We search among 13 crystals of space group Cm for one with a maximum zone-centre phonon frequency without LO shift of 264.0 cm⁻¹ within 20.0 cm⁻¹, computing one candidate at a time with PBE in the unnamed code.

Earlier calculations give the bulk modulus for every candidate, as the following table shows.

\begin{tabular}{lr}
\hline
candidate & bulk modulus (GPa) \\
\hline
AlGa3O6 & 163.63 \\
Ga5InP6 & 72.90 \\
AlGaInN3 & 157.02 \\
ScAlGa4N6 & 166.59 \\
Na2Au2GePb & 41.82 \\
YAlIn2N4 & 128.17 \\
Al4As2PN & 84.90 \\
GaAlN2 & 183.27 \\
Al5Sb2As2P & 61.22 \\
GaIn2Sb2As & 42.81 \\
Zn4Te2SeS & 51.21 \\
Mg2ZnCdO4 & 109.74 \\
GaIn3Sb4 & 37.97 \\
\hline
\end{tabular}

Earlier results for crystals of space group Cm show that those with a higher bulk modulus mostly have a higher maximum zone-centre phonon frequency without LO shift. This guides the choice of the next candidate.

Candidate one is Mg2ZnCdO4, which yields 521.3 cm⁻¹. Too high. Next comes GaIn2Sb2As, with a lower bulk modulus of 42.81 GPa. We obtain 225.6 cm⁻¹. A linear estimate from the last two results places the target near a bulk modulus of 51.50 GPa. We take Zn4Te2SeS, the closest remaining candidate at 51.21 GPa, and obtain 273.9 cm⁻¹. With its value inside the tolerance around the target of 264.0 cm⁻¹, this crystal completes the search after three runs.